## Setting the minimum direct gap of Al5GaN6 (P31m) with the biaxial strain in the (10-10) plane: a worked example

Here is our question. At which biaxial strain in the (10-10) plane does the minimum direct gap of Al5GaN6 (P31m) reach 3.42 eV, within 0.02 eV? We answer it with PBEsol calculations in Quantum ESPRESSO 7.5. Only the following settings can be chosen for a run: 0, +1, +2 and +3 %.

At +1 %, the first calculation yields 3.61 eV. This value is too high. One run does not tell us which way to go. So we make a second run at 0 %, which gives 3.69 eV.

Let us use a straight line through the last two results. It suggests about +3.4 %. The closest setting we can run is +3 %. The result there is 3.20 eV. Draw a straight line through the last two runs. It reaches the target at about +1.7 %. The nearest available setting is +2 %, which gives 3.41 eV. This is within the tolerance. So the search stops here.

Here are all the runs from this text, one per row, in the order they were made.

```
strain (%)  minimum direct gap (eV)
1                              3.61
0                              3.69
3                              3.20
2                              3.41
```